For WS3 (ReO3 type), the question is which biaxial strain in the (111) plane gives a volume per atom of 25.246 Å³ within 0.040 Å³. Each run is a PBEsol calculation in GPAW 26.7.0. Calculations are available only at -2.4, -1.2, 0, +1.2 and +2.4 %.

The first run, at 0 %, gives 25.049 Å³. The value so far is too low. Since stretching a crystal usually gives it more volume, the next run uses +2.4 %, which gives 25.440 Å³. A linear estimate through the last two points gives about +1.2 %, so the next run is at +1.2 %. It yields 25.259 Å³. The result lies within the tolerance, and the search stops here.